**Screening point defects in crystals that contain nitrogen for a given defect formation energy**

The question is which of 9 point defects in crystals that contain nitrogen reaches a defect formation energy of 3.230 eV, with a tolerance of 0.100 eV. PBEsol calculations in VASP test one candidate at a time.

Earlier calculations give the outward shift of the neighbours of each candidate, as listed below.

```
candidate  crystal structure                                                                                         defect  mean outward shift of neighbours (Å)
ZrTi2N3                P-3m1                                            N vacancy (next to 3 Ti and 3 Zr), cell of 23 atoms                                 0.050
AlGaPN                  P3m1                                                                    N vacancy, cell of 35 atoms                                -0.038
GaInN2                  P3m1  N vacancy (next to 1 Ga and 3 In), +1.5% biaxial strain in the (0001) plane, cell of 31 atoms                                -0.043
ZrHfN2                 P-3m1                                                                   Hf vacancy, cell of 31 atoms                                 0.100
Ga3In2N5                  C2                                                      N vacancy (site 1 of 3), cell of 29 atoms                                -0.001
AlBN2                   P3m1                                                      N vacancy (next to 1 B), cell of 35 atoms                                 0.162
ScInN2                  P3m1                                                                   In vacancy, cell of 35 atoms                                 0.182
Ga2InN3                 P3m1                                              In-on-Ga antisite (site 4 of 4), cell of 36 atoms                                 0.160
Y2Sc2AlN5               R-3m                                                     N vacancy (next to 6 Sc), cell of 29 atoms                                 0.107
```

Earlier results for point defects in crystals that contain nitrogen show that those with a larger outward shift of the neighbours mostly have a higher defect formation energy, and this guides the choice. The search starts with the Hf vacancy in ZrHfN2, which gives 4.497 eV. The result is too high. Next is the N vacancy in Ga3In2N5, whose outward shift of the neighbours is smaller at -0.001 Å, and it gives 2.877 eV. That is too low, so a crystal with a larger outward shift of the neighbours comes next: the N vacancy in ZrTi2N3, with 0.050 Å. It gives 3.201 eV. Its result matches the target of 3.230 eV within the tolerance, and the search stops after three runs.